For AuPt (R-3m), I searched for the thickness of a film with (10-10) faces that gives a mean nearest-neighbour distance of 2.750 Å within 0.003 Å, using calculations with MACE-MPA-0 in MACE. Only 4.1, 4.9, 5.8 and 6.6 Å could be used as settings in my runs.

The first calculation was at 4.9 Å, and the result was 2.715 Å. Since the result was too low and a single run did not show the direction, I ran a second calculation at 4.1 Å, which gave 2.706 Å.

Since the value moved away from the target, I turned around and tried 6.6 Å, which gave 2.765 Å. One of the runs at 4.9 Å and 6.6 Å was above the target and the other below, so I chose 5.8 Å between them and got 2.750 Å. The result is within the tolerance, which ended the search after four runs.